For SnPb2Se3 (I4/mmm), the pressure giving a mean nearest-neighbour distance of 3.0181 Å within 0.0030 Å is sought by calculation (rSCAN, VASP). Settings that can be run are limited to 0, 1, 2 and 4 GPa.

Initial setting 0 GPa. Result: 3.0288 Å.

With the value too high, 2 GPa is taken next, since pressure usually brings the atoms closer together. Obtained: 2.9949 Å.

A linear estimate gives about 0.6 GPa. Run at 1 GPa, nearest possible: 3.0115 Å.

0 GPa and 1 GPa are adjacent settings. The target 3.0181 Å lies between their results, but neither is within tolerance. Closest: 1 GPa, with 3.0115 Å. Linear interpolation between the two reaches the target at about 0.6 GPa.

Each of the runs above appears in the following table, earliest first.

```
pressure (GPa)  mean nearest-neighbour distance (Å)
0                                            3.0288
2                                            2.9949
1                                            3.0115
```